### Finding the biaxial strain in the (111) plane that gives K2ReBr6 (Fm-3m) a target strain normal to the plane

We look for the biaxial strain in the (111) plane that brings the strain normal to the plane of K2ReBr6 (Fm-3m) to 1.4 %, allowing a deviation of 0.1 %. Each run uses PBE in Quantum ESPRESSO. The available settings are -2, -1, +1 and +2 %, and no other values can be run.

A first run is made at -1 %, and it gives 0.7 %. The value so far is too low. Since a crystal that is stretched in a plane usually gets thinner across it, the next setting to try is -2 %, which gives 1.4 %. Since this value lies within the tolerance, no further run is needed.